Search among crystals of three elements for a wanted effective electron mass

The question was which of 11 crystals of three elements would give an effective electron mass of 0.19 mₑ, with a tolerance of 0.03 mₑ. Candidates were calculated one after the other with PBE in GPAW. All structures used here had first been relaxed with PBEsol.

For each candidate, the band gap was available from previous calculations. These values are listed here.

| candidate | structure | band gap (eV) |
|---|---|---|
| LuYO3 | P-3m1 | 4.1 |
| ZnCd6S7 | Cm | 1.2 |
| NaCu3S2 | C2/m | 0.3 |
| Pb4SeS3 | Imma | 0.3 |
| ScGa3O6 | R-3 | 3.4 |
| AlGa3S6 | R3 | 1.1 |
| TiSiO4 | P321 | 3.4 |
| Al2InN3 | I-4m2 | 1.8 |
| GeSnF4 | C222_1 | 3.5 |
| ZrHf3O8 | C222 | 4.3 |
| CdGeP2 | I-42d | 0.9 |

Earlier results for crystals of three elements showed that those with a larger band gap mostly had a larger effective electron mass, and this guided the choice of candidates.

The first candidate was TiSiO4, whose effective electron mass came out at 2.02 mₑ.

With the result too high, we chose NaCu3S2, whose band gap of 0.3 eV was smaller. Its calculation gave 0.19 mₑ.

This crystal met the requirement, and no further candidates were checked.